The aim was to find the strain along [001] under uniaxial stress at which the volume per atom of LiBeP (P4/nmm) reached 12.154 Å³, within 0.010 Å³. This was answered with PBEsol+D3(BJ) calculations in VASP. No runs were possible between or beyond the listed settings, which were -0.75, 0, +0.75 and +1.5 %.

At 0 %, the first run gave 12.091 Å³. So far the value had been too low. It is known that stretching a crystal usually gives it more volume. On that basis +0.75 % was chosen next, and it gave 12.157 Å³. The result fell within the tolerance, and no further runs were needed. Interpolation between the runs put the exact value of 12.154 Å³ at about +0.716 %.